Which of these 9 crystals of space group I4_1/a has a mean nearest-neighbour distance of 2.46 Å, within 0.03 Å? I answered this with PET-OMAD-S calculations in UPET 0.3.1, one candidate after another.

The mean atomic mass is already known for every candidate and is listed below.

| candidate | mean atomic mass (u) |
|---|---|
| SrWO4 | 55.9 |
| BaWO4 | 64.2 |
| LaNbS4 | 60.0 |
| NaAlH4 | 9.0 |
| SnSiO4 | 35.1 |
| KClO4 | 23.1 |
| CaWO4 | 48.0 |
| ZrHfS4 | 66.3 |
| YTaO4 | 55.6 |

The choice is guided by earlier results for crystals of space group I4_1/a, where a higher mean atomic mass has mostly come with a larger mean nearest-neighbour distance.

The first candidate is NaAlH4, and its mean nearest-neighbour distance comes out as 1.76 Å. The result is too low. Next is LaNbS4, whose mean atomic mass is higher at 60.0 u, and it gives 2.39 Å. Going by a straight line through the last two results, the target lies near a mean atomic mass of 65.7 u. The closest remaining candidate is ZrHfS4, at 66.3 u, which gives 2.46 Å. This crystal meets the target within the tolerance, and I stopped after three runs.